### Screening crystals of two elements to match a target shear modulus

In this example we had 14 crystals of two elements and wanted to find one with a shear modulus of 75.11 GPa, within 3.00 GPa. We calculated the shear modulus with PET-OMat-S in UPET, one candidate at a time.

The following table shows the volume per atom for each candidate, taken from earlier calculations.

| candidate | structure | volume per atom (Å³) |
|---|---|---|
| HgS | P6_3mc | 26.98 |
| Ge3Pb | Cmcm | 28.52 |
| YS2 | C2/m | 23.07 |
| NiRu3 | Pmmm | 13.11 |
| PtSn2 | fluorite | 23.39 |
| ThSb2 | P4/nmm | 29.87 |
| Si5Sn | P3m1 | 22.68 |
| Ta3Mo5 | Im-3m | 16.59 |
| AlMo3 | Immm | 15.54 |
| Au7Mo | Fm-3m | 17.94 |
| NaGe2 | CdI2 type | 24.64 |
| HfP | rock salt | 17.95 |
| TaCu | CsCl type | 15.11 |
| ScSi3 | Cu3Au type | 15.53 |

Our choice was guided by earlier results for crystals of two elements. In those, a larger volume per atom had mostly come with a lower shear modulus.

As the first candidate we took NiRu3. The result was 150.95 GPa. We were above the target. Following the rule of thumb, we tried PtSn2, whose volume per atom of 23.39 Å³ is larger. The result was 4.79 GPa. The last two results defined a straight line, which met the target at a volume per atom of about 18.44 Å³. We chose HfP (17.95 Å³) as the closest match and obtained 74.23 GPa. Its result fell within the tolerance of the target, and we ended the search after three runs.